### Progress on finding the pressure that gives ScInN2 (P4/mmm) the wanted density

At what pressure does the density of ScInN2 (P4/mmm) come to 6.368 g/cm³, within 0.008 g/cm³? To answer this, we ran calculations with PBE in VASP at a sequence of settings. The calculations could only be carried out at 0, 1.5, 3 and 4.5 GPa, so the answer has to be read from these settings.

Our starting point was 0 GPa, where the calculation gave 6.317 g/cm³. The value obtained so far was too low, and since pressure raises the density, the search moved to 3 GPa, which gave 6.421 g/cm³. Drawing a straight line through the two most recent results puts the target near 1.5 GPa. We therefore chose 1.5 GPa, which is as close as the settings allow, and found 6.370 g/cm³. That is close enough to the target of 6.368 g/cm³, and no further runs were needed.